Finding the share of Te replaced by Se that gives Bi2Te3 (R-3m) a set density

Unnamed-code calculations with PBE+D3(BJ) guide the search. The target is a density of 7.786 g/cm³ for Bi2Te3 (R-3m), within 0.008 g/cm³. We vary the share of Te replaced by Se. Our data set gives results at 0, 16.7, 50, 83.3 and 100 % only.

We begin with 100 %. This gives 7.736 g/cm³. With the first run placed at the extreme end of the range and its result too low, the search could only move in one direction. 83.3 % was therefore tried next, giving 7.791 g/cm³. We are within the tolerance now, and the search stops after two runs.